This entry determines the pressure at which ZnAu (CsCl type) attains a lattice parameter a of 3.119 Å, within a tolerance of 0.005 Å. The calculations use r2SCAN and were run in GPAW. Only the settings 0, 5, 10 and 15 GPa are accessible to calculation.

Starting at 0 GPa, one obtains 3.158 Å. At this stage the result is too high. It is known that pressure usually shortens the lattice parameters, and the search therefore moves to 10 GPa, where the value is 3.093 Å. A linear estimate from the last two results places the target near 6.0 GPa. The run is therefore made at 5 GPa, the closest setting available, and yields 3.122 Å. The result is thus close enough to the target, and the search is complete after three runs.